The question addressed here is what strain along [111] under uniaxial stress gives SnS2 (Fd-3m) a density of 4.378 g/cm³, to within 0.005 g/cm³. Each step is a calculation with PBEsol, carried out in VASP. The available settings are limited to -1.6, -0.8, 0, +0.8 and +1.6 %.

Starting at -0.8 %, the value obtained is 4.398 g/cm³. The value so far is too high. Since stretching a crystal usually lowers its density, the next run used +0.8 %, which gave 4.352 g/cm³.

From a linear estimate the target should lie at roughly -0.10 %. The run is made at 0 %, the closest available setting, and returns 4.375 g/cm³. The result falls within the tolerance, which completes the search.